PBE calculations in Quantum ESPRESSO 7.5 are run on 8 crystals that contain boron, one at a time, until one shows an entropy at 298 K of 11.45 J/(K·mol of atoms) within 0.50 J/(K·mol of atoms). The table lists the volume per atom of each candidate, taken from earlier calculations.

```
candidate    structure  volume per atom (Å³)
BP         zinc blende                  11.8
TiB2            P6/mmm                   8.6
HfTi2B6           R-3m                   9.1
B2AsN            P-4m2                   9.7
AlBAs2           P-4m2                  18.6
BN         zinc blende                   6.0
BN            wurtzite                   6.0
BAs        zinc blende                  14.0
```

In earlier results on crystals that contain boron, the entropy at 298 K was mostly higher for those with a larger volume per atom. This trend guides the choice.

The search starts with TiB2, which yields 9.31 J/(K·mol of atoms). To raise the value, the next choice has a larger volume per atom: B2AsN, with 9.7 Å³, giving 11.34 J/(K·mol of atoms). This crystal is the one that was looked for, so the search ends after two runs.